Among 14 crystals that contain indium, one with a Debye temperature of 381 K within 10 K is searched for. Each candidate is calculated in turn with MACE-MPA-0 using MACE 0.3.16. From previous calculations, the volume per atom is available for each candidate. These values are given below.

```
candidate,structure,volume per atom (Å³)
InBP2,R3m,18.27
In2SeS,P4/nmm,24.57
GaInSb2,P3m1,32.88
In2Ni3Au,P-3m1,15.05
Al3GaIn2P6,P31m,22.65
Al8In2As5P5,Cm,22.98
SrLiIn3P4,P-43m,26.76
YScAlInN4,Cm,12.41
Ga4InP5,R3m,22.04
Mg2In2HgBi,Pm,25.68
In3BN4,P-43m,12.60
Al3InN4,P-43m,11.81
In3As2P,C222,28.59
AlIn3N4,R-3m,11.84
```

For crystals that contain indium, earlier calculations indicate that the Debye temperature is mostly lower where the volume per atom is larger. Candidates are selected with this in mind.

1. The search starts with Al3GaIn2P6, for which 392 K is obtained.
2. The result is too high. In2SeS, whose volume per atom is larger at 24.57 Å³, follows and gives 189 K.
3. A linear estimate from the last two results places the target near a volume per atom of 22.75 Å³. The closest remaining candidate, Al8In2As5P5 at 22.98 Å³, yields 376 K.

This crystal is therefore the one that was sought, and the search ends.